## Finding the share of Co replaced by Ir that gives TiCoSb (half-Heusler) a wanted lattice parameter a

Here we search for the share of Co replaced by Ir that gives TiCoSb (half-Heusler) a lattice parameter a of 6.1403 Å, within 0.0100 Å, using r2SCAN in VASP. The choice is limited to 0, 25, 50, 75 and 100 %, the only settings at which runs can be made.

Start with 0 %: the result is 5.8541 Å. The first result, taken at an end of the range, was too low. That leaves settings on one side only, so we go on with 50 %, which yields 6.0074 Å. From the last two runs, a linear estimate puts the target at about 93 %. At 100 %, the nearest available setting, the result is 6.1396 Å. That is close enough to the target of 6.1403 Å, and we are done after three runs.